The task here is to find the isotropic strain that brings the energy above the undeformed crystal of Au (fcc) to 59 meV/atom, with a tolerance of 3 meV/atom. The answer comes from calculations with r2SCAN using the unnamed plane-wave code. Calculations are available only at the following settings: +0.5, +1, +1.5, +2, +2.5 and +3 %.

The search begins at +2.5 %, where the result is 42 meV/atom. The value so far is too low. Since the energy rises as the crystal is deformed further, the next setting should lie on the side this indicates, so we try +3 %. It gives 59 meV/atom. With this, the target of 59 meV/atom is met within the tolerance, and the search is complete.